For MgSn2O3 (P2_1/m), we search for the strain along [010] under uniaxial stress that brings the mean nearest-neighbour distance to 2.0841 Å within 0.0010 Å. Each run is a PET-OMat-S+D3(BJ) calculation in UPET. The choice is limited to -1.2, 0, +1.2 and +2.4 %. Runs at other settings are not possible.

The first run, at +2.4 %, gives 2.0807 Å.

Since the first run, at the very edge of the range, fell short of the target, the search could only move one way. The run at +1.2 % followed and returned 2.0863 Å.

The search ends without a match. The target of 2.0841 Å falls between the results for +1.2 % and +2.4 %, which are neighbours among the available settings, yet both miss it by more than the tolerance. Of the two, +1.2 % comes closest at 2.0863 Å. Interpolating linearly, the target would be reached at about +1.7 %.